**Solution: choosing the biaxial strain in the (0001) plane that gives In2Se3 (R-3c) its wanted strain normal to the plane**

Sought is the biaxial strain in the (0001) plane that brings the strain normal to the plane of In2Se3 (R-3c) to −0.7 %, to within 0.1 %, as calculated with r2SCAN in VASP 6.6.1. Results can be obtained for -1.6, -0.8, +0.8 and +1.6 %, and for no other settings.

Starting at +1.6 %, the result is −1.4 %.

Next step: +0.8 %, chosen because the value is too low and a crystal that is stretched in a plane usually gets thinner across it. This run gives −0.7 %. The search therefore ends here, after two runs, with a result close enough to −0.7 %.